### Crystals with the Heusler structure: selection by formation energy

Which of 12 crystals with the Heusler structure has a formation energy of -0.24 eV/atom, within 0.02 eV/atom? Candidates are run in turn with AM05 in VASP.

The known mean atomic mass of each candidate is listed below.

| candidate | mean atomic mass (u) |
|---|---|
| KNa2Sb | 51.7 |
| ZrAlCu2 | 61.3 |
| Ni2CuSb | 75.7 |
| KLi2Sb | 43.7 |
| FeRu2Sn | 94.2 |
| VNi2Sb | 72.5 |
| KAg2Sb | 94.1 |
| FeRu2Pb | 116.3 |
| ZrAlCd2 | 85.8 |
| ZrAlGa2 | 64.4 |
| Sc2CuAg | 65.3 |
| MnNi2Sb | 73.5 |

Earlier results for crystals with the Heusler structure show that those with a higher mean atomic mass mostly have a higher formation energy. This guides the choice of candidates.

The first candidate is ZrAlCd2. Its formation energy comes out as 0.11 eV/atom. Above target. The next candidate, KNa2Sb, has a lower mean atomic mass of 51.7 u and returns -0.39 eV/atom. By a linear estimate the target corresponds to a mean atomic mass of about 61.9 u. The nearest remaining candidate, ZrAlCu2 (61.3 u), gives -0.37 eV/atom. Too low. Moving to a higher mean atomic mass, MnNi2Sb (73.5 u) is calculated and yields -0.14 eV/atom. Linear estimate from the last two points: mean atomic mass about 68.2 u. The closest remaining candidate is Sc2CuAg, at 65.3 u, which yields -0.23 eV/atom. The value agrees with -0.24 eV/atom within tolerance, which identifies this crystal as the one being searched for.